Candidates from a set of 11 crystals that contain indium are calculated in turn, with PET-OMat-S in UPET, until one has an estimated Vickers hardness within 0.1 GPa of 4.9 GPa. Values of the bulk modulus from earlier calculations are given below for all candidates.

| candidate | bulk modulus (GPa) |
|---|---|
| In8Sb3As5 (Pmm2) | 43.0 |
| Al4InP4N (R3m) | 82.5 |
| In6AsP5 (P3m1) | 55.4 |
| GaIn5P6 (P3m1) | 59.8 |
| In3As2P (Imm2) | 51.0 |
| Al2GaIn3N6 (P3m1) | 143.9 |
| Al4InSb5 (R3m) | 45.1 |
| In5Sb3As2 (I-4m2) | 41.7 |
| Al5InAs5P (Cm) | 65.6 |
| In3BP4 (P-43m) | 73.8 |
| GaIn4Sb3As2 (Cm) | 42.4 |

The choice is guided by earlier results for crystals that contain indium. In these, a higher bulk modulus mostly accompanies a higher estimated Vickers hardness.

1. For the first candidate, Al5InAs5P, the calculated estimated Vickers hardness is 5.7 GPa.
2. A value above the target calls for a lower bulk modulus. The choice is In6AsP5, whose bulk modulus is 55.4 GPa, and its result is 4.5 GPa.
3. A straight line through the last two results puts the target at a bulk modulus of about 58.8 GPa. Of the remaining candidates, GaIn5P6 is nearest, with 59.8 GPa. It gives 4.9 GPa.

GaIn5P6 gives 4.9 GPa and satisfies the requirement. In total, three runs were made.